Target: a density of 9.09 g/cm³ for WSe2 (Fm-3m), within 0.04 g/cm³. Parameter: pressure. Method: r2SCAN in the unnamed plane-wave code. Calculations are available only at the following settings: -2, -1, 1.8, 4.2, 9, 18, 30, 45 and 60 GPa.

The first run, at -1 GPa, gives 9.16 g/cm³.

Pressure raises the density, and the value so far is too high. The next run accordingly uses -2 GPa and yields 9.07 g/cm³.

This meets the target of 9.09 g/cm³ within the tolerance, and the search stops here.